Of 8 crystals that contain gallium, one with an effective electron mass of 0.231 mₑ, within 0.010 mₑ, is sought. Each candidate is calculated in turn with r2SCAN in VASP.

The table lists the minimum direct gap of each candidate as obtained in earlier calculations.

```
candidate    structure  minimum direct gap (eV)
ScGaAg2S4        I-42m                      1.7
Al2Ga2InAs5         Cm                      1.3
AlGaIn2S5O          Cm                      1.2
Al2GaInSb4       P-4m2                      0.8
GaIn3Cd2O8        R-3m                      1.6
Al3Ga2Sb4As       Imm2                      0.9
NaMgGaO3          C2/c                      3.0
AlGa5N6             R3                      2.7
```

The choice is guided by earlier results for crystals that contain gallium, in which those with a larger minimum direct gap mostly also have a larger effective electron mass.

Starting with Al2Ga2InAs5, the effective electron mass comes out as 0.081 mₑ. The result falls short of the target. Next: GaIn3Cd2O8, whose minimum direct gap is larger (1.6 eV). Result: 0.198 mₑ. Linear estimate from the last two results: minimum direct gap about 1.7 eV. Closest remaining candidate: ScGaAg2S4, at 1.7 eV. Result: 1.061 mₑ. After three runs, the search ends without a match. The results and the search rule place the required minimum direct gap between 1.6 eV and 1.7 eV, and none of the untried candidates falls in that range. The nearest value obtained is GaIn3Cd2O8's, 0.198 mₑ.